Target for this search: a density of 8.6 g/cm³ for LiTa2HO6 (R3), within 0.1 g/cm³, set by choosing the pressure. The runs are done with PBE in the unnamed code. We can run the calculations at 0, 5, 10 and 20 GPa, and at no other settings.

The search begins at 0 GPa, which gives 7.8 g/cm³. At present the value is too low. Physics tells us that pressure raises the density, so 10 GPa comes next. Its result is 8.3 g/cm³.

Following a linear estimate from the last two results, the target lies near 16.0 GPa, so the next run is at 20 GPa. It gives 8.6 g/cm³. With 8.6 g/cm³ at 20 GPa, the target of 8.6 g/cm³ is met after three runs.